# Finding the pressure at which In3Cu5O4 (Pm) reaches a target change in volume per atom

For In3Cu5O4 (Pm), the pressure is sought at which the change in volume per atom equals -12.63 % to within 0.40 %. The runs use PBEsol in VASP 6.6.1. Calculations can be done at 2, 4, 6 and 8 GPa and at no other setting.

The first run, at 6 GPa, gives -10.51 %. With the value too high and the direction unknown after one run, the next run is at 4 GPa. It yields -7.95 %.

A linear estimate from the last two runs puts the target at about 7.7 GPa. The nearest available setting, 8 GPa, gives -12.71 %. This is within the tolerance, and the search ends.

All runs described in this section are collected in the following table in the order they were carried out.

```
pressure (GPa)  change in volume (%)
6                             -10.51
4                              -7.95
8                             -12.71
```